Locating the strain along [010] under uniaxial stress at which Au2P3 (C2/m) attains a given volume per atom

Calculations with vdW-DF-cx in SIESTA are used to locate the strain along [010] under uniaxial stress at which the volume per atom of Au2P3 (C2/m) reaches 18.939 Å³ to within 0.005 Å³. Runs are limited to -1.6, -0.8, 0, +0.8 and +1.6 %, and no intermediate settings are available.

At 0 %, the starting point, the result is 18.913 Å³. Physically, stretching a crystal usually gives it more volume. As the value so far is too low, the next run was made with +1.6 %, which yields 18.965 Å³.

The last two results define a straight line that meets the target at about +0.80 %. At +0.8 %, the nearest setting available, the value is 18.939 Å³. This agrees with the target of 18.939 Å³ within the tolerance, and the search ends after three runs.